**Adjusting pressure to reach a chosen lattice parameter b in GaB5P2N4 (Amm2)**

Question: at which pressure does the lattice parameter b of GaB5P2N4 (Amm2) reach 2.830 Å, within 0.001 Å? Calculations with GFN1-xTB in tblite 0.8.0 are used to find out. The available settings are 0, 1.5, 3 and 4.5 GPa, and no others can be run.

The first setting tried is 0 GPa, which gives 2.840 Å. Current value too high. As pressure usually shortens the lattice parameters, 1.5 GPa is the setting to try now. It gives 2.834 Å.

The last two runs, joined by a straight line, put the target near 2.5 GPa. Next is 3 GPa, the nearest available, with 2.829 Å. That is within the tolerance of the target, so the search stops here.